The aim here is a band gap of 2.11 eV for Ga2In2SeS3 (single layer), to within 0.01 eV, by adjusting the share of Ga replaced by Al. Each trial is a calculation with PBEsol in VASP 6.6.1. Only the following settings can be computed: 0, 25, 50, 75 and 100 %.

Starting at 0 %, the calculation returns 1.98 eV. The first run already used a setting at one end of the available range, and its result came out too low. That leaves only settings on one side to try, so the next run uses 25 %. It gives 2.05 eV. Following a straight line through the latest two runs leads to roughly 46 %. At 50 %, the closest setting, the value is 2.11 eV. The target of 2.11 eV has now been reached closely enough, and the search finishes after three runs.